We want to know at which biaxial strain in the (10-10) plane the minimum direct gap of Cs2PtC2 (P-3m1) comes to 1.25 eV, allowing 0.01 eV either way. r2SCAN calculations in VASP 6.6.1 will tell us. The settings you can choose from are -2.25, -1.5, -0.75 and 0 %, and nothing in between can be run.

At 0 %, the first calculation gives 1.40 eV.

With −1.5 %, the next run gives 1.25 eV. This is the only direction left, because the first run used the last setting at one end of the range and its value was too high. That is close enough to the target of 1.25 eV, and we stop after two runs.